We want the pressure at which Ge2Sn4Te3Se3 (P2/m) has a lattice parameter b of 4.180 Å, with a tolerance of 0.010 Å. Each run is a PET-MAD-S 1.6 calculation in UPET. Runs can be done at 0, 2, 4 and 8 GPa, and at no other setting.

We start at 0 GPa. The result is 4.291 Å.

At this point the result is too high. It is known that pressure usually shortens the lattice parameters. Applying this, the next setting is 4 GPa, and the run gives 4.182 Å. The value is close enough to the target of 4.180 Å, so no further run is needed.